The volume per atom of LaSbI2N2 (Pmm2) depends on the pressure. We look for the setting that gives 25.8 Å³, within 0.1 Å³. Each run uses PBE+D3(BJ) in VASP 6.6.1. Our data set gives results at 0, 1, 2 and 4 GPa only.

The first run, at 0 GPa, gives 26.6 Å³. Physics points the way here: pressure lowers the volume per atom. With the value too high, we pick 2 GPa. The result is 25.2 Å³.

The last two runs give a linear estimate of about 1.1 GPa. We choose 1 GPa, the closest setting, and find 25.8 Å³. This lies within the tolerance of the target, so the search ends.